# Finding a target band gap among crystals of four elements

The task was to find a crystal with a band gap of 0.53 eV, within 0.08 eV, among 9 crystals of four elements. Calculations used r2SCAN in GPAW 26.7.0, one crystal after another. The crystal structures had been relaxed with PBEsol before these calculations.

The mean atomic mass did not need calculating. It was known for all candidates, as follows.

```
candidate,mean atomic mass (u)
ZrVWC2 (R3m),70.0
ZrHfSeC (R3m),90.2
CoNiSiGe (P2_1/m),54.6
InAgAsCl (I2_12_12_1),83.3
Mg6TeSe3S2 (P3m1),47.9
YScGaN3 (P3m1),40.9
Au2GePbSe4 (I-4),123.7
KNa2AlF6 (Fm-3m),22.6
AlInAsP (Pmm2),61.9
```

Among crystals of four elements, a higher mean atomic mass had mostly gone with a smaller band gap in earlier results. We used this to choose. We started with Au2GePbSe4. It gave 0.34 eV. The result was below the target. We chose ZrHfSeC, whose mean atomic mass was lower at 90.2 u. It gave 0.00 eV. This time the rule of thumb failed. ZrHfSeC was further from the target. So mean atomic mass was not all that counted, and we continued. As the last result was too low, the search moved to a lower mean atomic mass and took InAgAsCl (83.3 u), giving 0.52 eV. The crystal matched the target. We stopped here.